The question for TiFeBi2O6 (R-3) is at which biaxial strain in the (0001) plane its mean nearest-neighbour distance reaches 2.101 Å, within 0.002 Å. We answer it with PET-OMat-S calculations in UPET 0.3.1. The calculations can be done at -3, -1.5, 0, +1.5 and +3 % and at no other settings.

The first run, at 0 %, gives 2.091 Å. Our current value was too low. Physics helps here: stretching a crystal usually moves its atoms apart. That fixes the side of the next setting, +3 %, and the run there gave 2.100 Å. That meets the target of 2.101 Å within the tolerance, which ends the search after two runs.